We look for the pressure at which the volume per atom of GaIn5As6 (P-4m2) reaches 25.99 Å³, within 0.03 Å³, and answer this with LDA calculations in GPAW. At present the workflow accepts just the settings 0, 0.5, 1 and 1.5 GPa.

Our first run uses 0 GPa and returns 26.38 Å³. The result so far is too high. Since pressure lowers the volume per atom, the search moves to 1 GPa, which gives 25.98 Å³.

This lies within the tolerance, and the search closes after two runs. We interpolate between the runs and find that 25.99 Å³ exactly corresponds to about 0.975 GPa.